Finding the pressure that gives Zr2HfO6 (Immm) the wanted minimum direct gap

The question here is what pressure brings the minimum direct gap of Zr2HfO6 (Immm) to 3.720 eV, to within 0.009 eV. Calculations with PBEsol in ABINIT 10.8.3 answer it. The settings we could run are 0, 4, 8, 12 and 16 GPa. Nothing in between was computed.

At 0 GPa the result is 3.578 eV. The value from the first run is too low, and that run used the end setting of the range. So the only settings worth trying are on the opposite side. With 8 GPa the result is 3.671 eV. Drawing a straight line through the last two results puts the target near 12.2 GPa. I ran the nearest setting, 12 GPa, and got 3.714 eV. That is within the tolerance, so the search stops here.

All runs described above are collected in the table below, in run order.

```
pressure (GPa)  minimum direct gap (eV)
0                                 3.578
8                                 3.671
12                                3.714
```